Calculations with PBEsol in VASP tell us at which biaxial strain in the (0001) plane the mean nearest-neighbour distance of CdHgS2 (P3m1) equals 2.527 Å within 0.001 Å. Only the settings -0.75, 0, +0.75 and +1.5 % are available for a run, and the search stays within them.

The search begins at 0 %, which gives 2.534 Å.

At this point the value is too high. The next run uses −0.75 %, because stretching a crystal usually moves its atoms apart, and it gives 2.528 Å.

That is close enough to the target of 2.527 Å, and the search ends here.